The task is to determine the pressure that brings the linear thermal expansion coefficient at 300 K of SiGe (zinc blende) to 3.0 ×10⁻⁶/K ± 0.1 ×10⁻⁶/K, by calculations with r2SCAN in VASP. Calculations are available only at 0, 1.5, 3, 4.5 and 6 GPa.

The search begins at 0 GPa, which gives 4.4 ×10⁻⁶/K. A value too high at the extreme setting leaves settings on one side only. Of these, 1.5 GPa comes next. Its result is 3.9 ×10⁻⁶/K. By a linear estimate from the two most recent runs, the target lies at about 4.2 GPa. At 4.5 GPa, the nearest available setting, the result is 3.0 ×10⁻⁶/K. This meets the tolerance. The search is complete.